### Finding the biaxial strain in the (001) plane that gives MnIn4FeO8 (F-43m) the wanted volume per atom

Goal: find the biaxial strain in the (001) plane at which the volume per atom of MnIn4FeO8 (F-43m) is 13.65 Å³, give or take 0.02 Å³. The calculations are done with MACE-MPA-0 in MACE 0.3.16. Only a fixed set of settings is available for runs, namely -1, 0, +1 and +2 %.

The first result, at 0 %, is 13.75 Å³. We know that stretching a crystal usually gives it more volume. With the current value too high, that points toward −1 %, which comes out at 13.64 Å³. The target of 13.65 Å³ is met within the tolerance, and the search ends here. For reference, interpolation between the runs gives about −0.91 % for exactly 13.65 Å³.